The question is which of the 8 crystals of space group P-4m2 that contain fluorine reaches a Young's modulus of 46 GPa within 1 GPa. Each candidate gets its own calculation with PET-MAD-S 1.6 in UPET.

The formation energy of each candidate is known from earlier calculations. The table lists it.

```
candidate   formation energy (eV/atom)
Y3Si2F                          −1.240
Sr2CdSe2F2                      −2.731
ZrHfN2F2                        −2.612
Ba2HI2F                         −2.420
Y3SiGeF                         −1.321
Y3Ge2F                          −1.401
Ca2CdSe2F2                      −2.674
Ba2CdSe2F2                      −2.733
```

Earlier results for crystals of space group P-4m2 that contain fluorine show that a higher formation energy mostly goes with a lower Young's modulus. This guides the choice among the candidates.

The search starts with Ca2CdSe2F2. The result is 76 GPa.

Since this exceeds the target, the search moves to a higher formation energy. ZrHfN2F2 has −2.612 eV/atom and gives 197 GPa.

The rule of thumb fails for ZrHfN2F2, since the result moved away from the target. More than the formation energy plays a role. The search goes on. As the result is too high, we proceed to Y3SiGeF, whose formation energy of −1.321 eV/atom is higher. The calculation gives 43 GPa.

A straight line through the last two results puts the target at a formation energy of about −1.346 eV/atom. Of the candidates left, Y3Ge2F is closest, at −1.401 eV/atom. It gives 46 GPa.

This crystal meets the target of 46 GPa. The search stops here.